Finding a prescribed Young's modulus within crystals of space group P4/nmm

The task is to find, among 14 crystals of space group P4/nmm, a crystal whose Young's modulus is 272.95 GPa, with a tolerance of 10.00 GPa. Each candidate is calculated in turn using PET-OMAD-S in UPET 0.3.1.

For each candidate, the mean nearest-neighbour distance is already known from previous calculations. These values are collected below.

\begin{tabular}{lr}
\hline
candidate & mean nearest-neighbour distance (Å) \\
\hline
TaSiAs & 2.60 \\
RbLiS & 2.78 \\
ZrSiO & 2.23 \\
CaMgSi & 2.84 \\
Cu2Sb & 2.57 \\
NaLiS & 2.56 \\
HfGeS & 2.62 \\
LaAgPb2 & 3.14 \\
HfAu & 2.83 \\
KLiS & 2.73 \\
NbAgSi2 & 2.62 \\
NaLiTe & 2.90 \\
CuIr & 2.58 \\
VWN & 2.10 \\
\hline
\end{tabular}

Among crystals of space group P4/nmm, a larger mean nearest-neighbour distance has mostly gone together with a lower Young's modulus in earlier results, and this is used to choose among the candidates.

We start with HfGeS. Its Young's modulus is 189.53 GPa. As the result lies below the target, the next choice is NaLiS, with a smaller mean nearest-neighbour distance of 2.56 Å. It gives 61.75 GPa. With NaLiS the value moved in the wrong direction, which shows that mean nearest-neighbour distance does not decide everything. The search continues. Since the value falls short of the target, the next candidate should have a smaller mean nearest-neighbour distance. This is VWN, at 2.10 Å, which yields 352.49 GPa. From the last two results, a straight line suggests a mean nearest-neighbour distance of about 2.23 Å. The remaining candidate closest to this is ZrSiO (2.23 Å), giving 273.68 GPa. The result fits the target, so this is the crystal in question. In all, four runs were made.